Biaxial strain in the (001) plane and the density of NiCuRh (I4mm): locating a target value

We want the density of NiCuRh (I4mm) to be 10.017 g/cm³, within 0.008 g/cm³. The question is which biaxial strain in the (001) plane gives this. Calculations with PET-OMat-S in UPET answer it. Calculations are available only at -1, 0, +1 and +2 %.

The first setting is 0 %. The value there is 10.070 g/cm³.

We have a value that is too high. It is known that stretching a crystal usually lowers its density. This points to +1 % as the next setting. That run gives 10.015 g/cm³.

That is within the tolerance, and no further run is needed.

For exactly 10.017 g/cm³, interpolation between the runs gives about +0.96 %.